**Minimum direct gap of B4PN3 (Cm) as a function of biaxial strain in the (001) plane**

This section searches for the biaxial strain in the (001) plane that gives B4PN3 (Cm) a minimum direct gap of 1.91 eV, with a tolerance of 0.02 eV. All runs use PBEsol, as implemented in VASP 6.6.1. Calculations are available only at -1.5, -0.75, 0, +0.75 and +1.5 %.

At 0 %, the first run yields 1.82 eV. This falls short of the target. A second run at -1.5 % is needed to find the direction, and it gives 1.57 eV. From a linear estimate through the last two points, the target lies at about +0.54 %. The run at the nearest available setting, +0.75 %, gives 1.92 eV. This run is within the tolerance, and the search concludes after three runs.